Search over share of Ba replaced by Pb for a target mean nearest-neighbour distance in BaZnO2 (P3_121)

At which share of Ba replaced by Pb does the mean nearest-neighbour distance of BaZnO2 (P3_121) come to 2.134 Å, within 0.002 Å? We answer this with PBE runs in VASP. The only settings we can calculate are 0, 33.3, 66.7 and 100 %.

At 33.3 % the calculation returns 2.118 Å. That is too low, and one run does not show which way to go. A second run at 100 % gives 2.085 Å. A straight line through the last two runs reaches the target at about 1 %. The nearest available setting is 0 %, and it gives 2.135 Å. This meets the target of 2.134 Å, so no further runs are needed.